# A search among crystals of space group P3m1 for a wanted value of minimum direct gap

The question is which of 10 crystals of space group P3m1 has a minimum direct gap of 2.4 eV, within 0.1 eV. The minimum direct gap was calculated for one candidate at a time, with G0W0@PBE in VASP. These values refer to structures relaxed beforehand with PBE+D3(BJ).

Below, the candidates are listed with their mean atomic mass, known in advance.

| candidate | mean atomic mass (u) |
|---|---|
| LaInTe3 | 127.31 |
| Ga3InSe2S2 | 68.26 |
| GaIn3S4 | 67.80 |
| ScGaO3 | 32.54 |
| ScAlO3 | 23.99 |
| ScInO3 | 41.55 |
| HfSeS | 96.51 |
| W3MoTe2Se6 | 114.71 |
| ZrHf3Se4S4 | 89.23 |
| LaScTe3 | 113.33 |

The choice of the next candidate is guided by earlier results for crystals of space group P3m1, in which a higher mean atomic mass mostly coincided with a smaller minimum direct gap.

For the first candidate, LaInTe3, the minimum direct gap comes out as 1.0 eV. Too low, so HfSeS was next, as its mean atomic mass of 96.51 u is lower. The result was 2.4 eV. The result agrees with 2.4 eV, which identifies this crystal as the one sought.